The strain along [001] under uniaxial stress at which ZrTiSi2 (Pmc2_1) reaches the target volume per atom

For ZrTiSi2 (Pmc2_1), the volume per atom is to be brought to 16.47 Å³, within 0.01 Å³, by varying the strain along [001] under uniaxial stress. Calculations with r2SCAN in VASP supply the values. Results can be obtained at -1, 0, +1 and +2 %, but not at intermediate settings.

The first run, at -1 %, gives 16.25 Å³.

The value so far is too low. Since stretching a crystal usually gives it more volume, the next setting is +1 %. It gives 16.40 Å³.

A linear estimate from the last two results puts the target near +1.9 %. The closest setting available, +2 %, gives 16.47 Å³.

This is within the tolerance, and the search ends.